Task: find the biaxial strain in its plane at which the mean nearest-neighbour distance of WMoTeS3 (single layer) reaches 2.4774 Å, within 0.0010 Å. Calculations with r2SCAN in GPAW 26.7.0 answer this. The answer must come from runs at 0, +0.8, +1.6 and +3.2 %, since these are the only settings that can be computed.

A first calculation at 0 % yields 2.4552 Å.

The current value is too low, and stretching a crystal usually moves its atoms apart. The search therefore moves to +1.6 %. The result there is 2.4661 Å.

The last two runs, joined by a straight line, meet the target at roughly +3.26 %. The next run is at +3.2 %: 2.4780 Å.

The target is met within the tolerance, which ends the search.